At which strain along [001] under uniaxial stress does the minimum direct gap of Nb2O5 (C2/m) reach 2.837 eV, give or take 0.010 eV? Calculations with SG4 in VASP can answer that. The crystal structures were relaxed beforehand with r2SCAN, a different method from the one used for these values. The choice is limited to the settings that can actually be calculated, namely -3, -2, -1 and 0 %.

To begin with, a run at 0 % gives 2.927 eV. The opening run sat at one end of the range of settings, and its value was too high. With only one direction left to explore, we move to -2 %, which produces 2.836 eV. This is close enough to the target of 2.837 eV, and the search stops.